Point defects in crystals that contain niobium with a prescribed defect formation energy

Calculations with r2SCAN in the unnamed code, one candidate at a time, are to find which of 11 point defects in crystals that contain niobium has a defect formation energy of 5.174 eV within 0.200 eV. The following table gives, for each candidate, the maximum shift of a host atom obtained in earlier calculations.

| candidate | crystal structure | defect | max. shift of a host atom (Å) |
|---|---|---|---|
| TaNb3VN5 | P3m1 | Nb vacancy (site 1 of 3), cell of 39 atoms | 0.157 |
| TiTaNb2C4 | P2/m | Ti-on-Ta antisite, cell of 32 atoms | 0.021 |
| NbW3 | P4/mmm | Nb-on-W antisite (next to 8 W), cell of 32 atoms | 0.019 |
| TaNb3AsP3 | Cm | P vacancy (site 3 of 3), cell of 23 atoms | 0.051 |
| TiNbGe4 | F222 | Ge vacancy (14-fold site), cell of 35 atoms | 0.261 |
| TaNb2N3 | P-6m2 | Nb-on-Ta antisite, cell of 24 atoms | 0.014 |
| NbW2Mo2C5 | P3m1 | W-on-Nb antisite, cell of 40 atoms | 0.038 |
| K2TaNbO6 | P4/mmm | O vacancy (next to 2 Nb), cell of 29 atoms | 0.182 |
| Nb2Co9W | R3m | Co vacancy (site 3 of 3), cell of 35 atoms | 0.118 |
| Nb3Ag | P2/m | Nb vacancy (site 1 of 2), cell of 31 atoms | 0.127 |
| NbCuPd6 | P4/mmm | Pd-on-Cu antisite, cell of 32 atoms | 0.027 |

Earlier results for point defects in crystals that contain niobium show that those with a larger maximum shift of a host atom mostly have a higher defect formation energy. The choice of candidate follows this rule. The calculation for the W-on-Nb antisite in NbW2Mo2C5, taken first, yields 0.101 eV. Since the result is too low, the O vacancy in K2TaNbO6 is taken next, with its larger maximum shift of a host atom of 0.182 Å. It gives 5.870 eV. The last two results, joined by a straight line, point to a maximum shift of a host atom of about 0.165 Å. Of the remaining crystals, the Nb vacancy in TaNb3VN5, with 0.157 Å, is closest and gives 3.887 eV. The results so far, together with the rule that guided the search, place the maximum shift of a host atom of the wanted crystal between 0.157 Å and 0.182 Å, yet no untried candidate falls in that interval. The closest result, 5.870 eV, belongs to the O vacancy in K2TaNbO6, and the search ends here after three runs.